This memo describes a search for the share of C replaced by O at which TaNbC2 (P-6m2) has a density of states near the Fermi level of 0.473 states/eV per atom, with a tolerance of 0.005 states/eV per atom. The calculations use PBE in VASP. Calculations are available only at the following settings: 0, 6.25, 12.5 and 25 %.

A first calculation at 6.25 % yields 0.431 states/eV per atom. The result lies below the target. To establish the direction, a second run is carried out at 25 %, which yields 0.524 states/eV per atom. The linear estimate based on the last two runs is approximately 14.7 %. The closest setting that can be used is 12.5 %, and it yields 0.471 states/eV per atom. The result is close enough to the target, and the search stops after three runs.